### Screening of crystals with the cubic Laves structure that contain cobalt by maximum zone-centre phonon frequency without LO shift

Among 9 crystals with the cubic Laves structure that contain cobalt, a crystal with a maximum zone-centre phonon frequency without LO shift of 299.77 cm⁻¹, within 6.00 cm⁻¹, is sought. Calculations with PET-OMat-S in UPET are carried out for one candidate after another.

Values of the volume per atom from earlier calculations are given below for all candidates.

<table>
<tr><th>candidate</th><th>volume per atom (Å³)</th></tr>
<tr><td>SrCo2</td><td>17.3</td></tr>
<tr><td>MnCo2</td><td>12.3</td></tr>
<tr><td>YCo2</td><td>15.2</td></tr>
<tr><td>LuCo2</td><td>14.6</td></tr>
<tr><td>TiCo2</td><td>12.2</td></tr>
<tr><td>ZrCo2</td><td>13.7</td></tr>
<tr><td>Co2Mo</td><td>12.0</td></tr>
<tr><td>NbCo2</td><td>12.6</td></tr>
<tr><td>HfCo2</td><td>13.5</td></tr>
</table>

Among crystals with the cubic Laves structure that contain cobalt, a larger volume per atom has mostly been found together with a lower maximum zone-centre phonon frequency without LO shift in earlier results, and the selection was guided accordingly.

1. The calculation for the first candidate, LuCo2, yields 260.66 cm⁻¹.
2. With the result too low, ZrCo2 is taken next, as its volume per atom of 13.7 Å³ is smaller. It gives 299.19 cm⁻¹.

The target 299.77 cm⁻¹ is thereby met, so this crystal was taken as the one looked for.